Tuning the maximum atomic spin moment of BiFeO3 (R3c) by strain along [0001] under uniaxial stress

I want to know at what strain along [0001] under uniaxial stress the maximum atomic spin moment of BiFeO3 (R3c) comes to 3.39 μB, within 0.01 μB, and I determine this from PBE calculations run in VASP. I can run the calculation at -1.6, -0.8, 0, +0.8 and +1.6 % and at no other setting.

Starting point: -1.6 %, with a result of 3.18 μB. I began at one end of the available settings. The value was too low, so the only settings left to try were on one side, and I continued with -0.8 %. It gave 3.21 μB.

Since the change went the right way but fell short, the next setting is +0.8 %, further along. Result: 3.29 μB. That step went the right way but not far enough, so I moved on to +1.6 %. It gives 3.39 μB. That is within tolerance, so I stopped there.